The task is to find, among 10 crystals of space group I-4m2 that contain phosphorus, a crystal whose elastic constant C12 is 19.07 GPa within 2.00 GPa. Each candidate is calculated in turn with PET-OMat-S, using UPET 0.3.1.

The table below gives the formation energy of each candidate, taken from earlier calculations.

```
candidate,formation energy (eV/atom)
CaMnFeP2,-0.8330
AlGa2In2P5,-0.3706
Al2TlP3,-0.3275
Ga3As2P,-0.3535
AlIn2Sb2P,-0.1355
Al3PN2,-0.9410
CaFeCoP2,-0.8675
CaMnCoP2,-0.8747
Ga2TlP3,-0.1830
In2TlP3,-0.0833
```

Earlier results for crystals of space group I-4m2 that contain phosphorus show that those with a higher formation energy mostly have a lower elastic constant C12. We use this to guide the choice.

The first candidate is Al2TlP3, whose elastic constant C12 comes out at 29.78 GPa.

Too high, so a higher formation energy is wanted. We take AlIn2Sb2P (-0.1355 eV/atom), which yields 20.12 GPa.

This is the crystal we were looking for, so the search ends here.